Calculations with PET-MAD-S 1.6 in UPET are used to identify, among 10 crystals that contain selenium, a crystal with an isotopically pure lattice thermal conductivity at 300 K of 7.9 W/(m K), within 1.0 W/(m K). Candidates are taken one at a time.

For each candidate, the transverse speed of sound has been determined in earlier calculations:

| candidate | structure | transverse speed of sound (km/s) |
|---|---|---|
| Cd6SeS5 | P3m1 | 1.7 |
| PtSnSe4 | Imma | 1.9 |
| MgSe | zinc blende | 2.3 |
| Cd2HgSeS2 | I-4m2 | 1.5 |
| Zn3Cd2SeS4 | I-4m2 | 2.2 |
| Cu2AgPSe4 | I-42m | 1.9 |
| MgSe | wurtzite | 2.3 |
| FeSe2 | Pnnm | 3.6 |
| Cd3SeS2 | I-4m2 | 1.7 |
| MgSe | rock salt | 3.3 |

Previous results for crystals that contain selenium show transverse speed of sound and isotopically pure lattice thermal conductivity at 300 K rising together in most cases, those with a higher transverse speed of sound having a higher isotopically pure lattice thermal conductivity at 300 K. This was used to direct the search.

For the first candidate, Cd6SeS5, the isotopically pure lattice thermal conductivity at 300 K comes out as 5.8 W/(m K).

This result is too low, so a crystal with a higher transverse speed of sound is taken next: PtSnSe4, with 1.9 km/s. It gives 7.4 W/(m K).

This crystal is therefore the one sought.